Goal: among 16 crystals that contain antimony, find one with a band gap of 4.8 eV, within 0.2 eV. Band gap is calculated one candidate at a time with B3LYP in VASP 6.6.1. The crystal structures used here had been relaxed with r2SCAN.

Candidates with their known mean atomic mass:

| candidate | mean atomic mass (u) |
|---|---|
| TlSbO3 (R-3) | 75 |
| AlGa4Sb5 (R3m) | 91 |
| Ga6SbAsP4 (C222) | 62 |
| InSb (zinc blende) | 118 |
| NaSbO3 (R-3) | 39 |
| Ga7InSb8 (F-43m) | 99 |
| AlIn5SbAs3P2 (Cm) | 84 |
| KSbO3 (R-3) | 42 |
| CuAgSb2S4 (Pmn2_1) | 68 |
| Ga3In3Sb5As (Cm) | 103 |
| In6SbAsP4 (C222) | 84 |
| Al4In2SbAs3P2 (Cm) | 62 |
| Al6SbAsP4 (C222) | 40 |
| Al7Sb2As2P3 (R3m) | 48 |
| Zn2SiGeSb4 (Pc) | 90 |
| Ga4SbAs3 (Cm) | 78 |

The choice follows a trend seen before in crystals that contain antimony. A higher mean atomic mass there mostly means a smaller band gap.

1. Starting point CuAgSb2S4, result 2.1 eV.
2. Result too low. Next candidate NaSbO3, mean atomic mass 39 u, lower than before. Result 4.9 eV.

This crystal meets the target within tolerance. The search stops here.